The share of Au replaced by Pd required for the lattice parameter a of Au (fcc) to reach 3.92 Å, within a tolerance of 0.01 Å, is located by a series of PBEsol runs in VASP 6.6.1. Only the settings 0, 12.5, 62.5, 75 and 100 % were accessible to the calculations.

The search is started at 0 %, where 4.08 Å is obtained. The value from the first run at an extreme setting was found to be too high, which left settings on one side only. 12.5 % was taken next and gave 4.05 Å. Linear estimation based on the last two runs gives a setting of about 67 %. The run at 62.5 %, the closest available, results in 3.95 Å. From a straight line through the two most recent results, the target is expected at about 78 %. At 75 %, the nearest available setting, 3.92 Å is obtained. The result falls within the tolerance, and the search was terminated at this point.